The target was a Debye temperature of 124.15 K for CsI (CsCl type), within 0.50 K, reached by varying the share of Cs replaced by Rb. The calculations used PBEsol in Quantum ESPRESSO. Runs were possible only at 0, 33.3, 66.7 and 100 %.

A first calculation at 100 % returned 129.65 K. Since the opening run sat at the edge of the available settings and came out too high, only one direction was left to search. 33.3 % followed and returned 121.22 K. A straight line through the last two runs reached the target at about 56 %. The nearest available setting, 66.7 %, gave 124.19 K. This was close enough to 124.15 K to end the search. In total it took three runs.